Maximum gap near the Fermi level among point defects in crystals that contain silicon

In this part we want to find which of 13 point defects in crystals that contain silicon has a maximum gap near the Fermi level of 1.14 eV, within 0.10 eV. The maximum gap near the Fermi level is calculated for one candidate at a time with PBE in CP2K. We start from the distances to the site's neighbours of the candidates, which were calculated before:

```
candidate  crystal structure                                                                defect  mean distance to neighbours (Å)
TiSiC2                  P3m1                                            Al-doped, cell of 36 atoms                             2.01
Si2Ge                     Cm                                             B-doped, cell of 24 atoms                             2.13
HfPtSi          half-Heusler                                                                25% Co                             2.52
Si                   diamond                                            As-doped, cell of 32 atoms                             2.44
Si3Ge3N8                  Pm                                            Sb-doped, cell of 28 atoms                             2.07
Ru2Si3                 P-4c2                                                              12.5% Co                             2.38
Si3GeO8                 P2/m                                            Al-doped, cell of 48 atoms                             1.89
TiSiN2O                   Cm                                                               16.7% F                             1.94
HfSiO4                 F-43m                                            Ag-doped, cell of 24 atoms                             1.98
Si7Ge                  P-43m                                             B-doped, cell of 64 atoms                             2.08
SiGe                     R3m  Al-doped, +0.5% biaxial strain in the (0001) plane, cell of 32 atoms                             2.44
Si8Ge3C5                 P-4                                            As-doped, cell of 32 atoms                             2.41
Si3N4                  I-43d                                                               6.25% O                             1.84
```

Among point defects in crystals that contain silicon, earlier results show that a smaller maximum gap near the Fermi level is mostly found where the distance to the site's neighbours is larger. This guided our choice. We started with Ag-doped HfSiO4, which gives 2.77 eV. This is higher than we want, so we went to As-doped Si8Ge3C5, whose distance to the site's neighbours of 2.41 Å is larger. We get 0.35 eV. This is lower than we want, so we went to B-doped Si2Ge, whose distance to the site's neighbours of 2.13 Å is smaller. We get 0.50 eV. Since this is too low, the next candidate should have a smaller distance to the site's neighbours. We chose Al-doped TiSiC2 (2.01 Å) and got 1.14 eV. That is close enough, so this is the one.